For TiS (WC type), the thickness of a film with (11-20) faces is varied until the work function reaches 3.850 eV within 0.005 eV. Each run is an LDA calculation in GPAW 26.7.0. At present, the runs are limited to 6.4, 8, 9.6 and 11.2 Å.

First, at 8 Å: 3.901 eV. At this point the value is too high. To find out which way to go, a run at 6.4 Å is added, and it gives 3.953 eV.

With the previous step going the wrong way, the search turns to the other side, at 9.6 Å, where the result is 3.866 eV. Moving the same way, only further, the next run is at 11.2 Å and gives 3.848 eV. That result is close enough to 3.850 eV, and the search stops after four runs.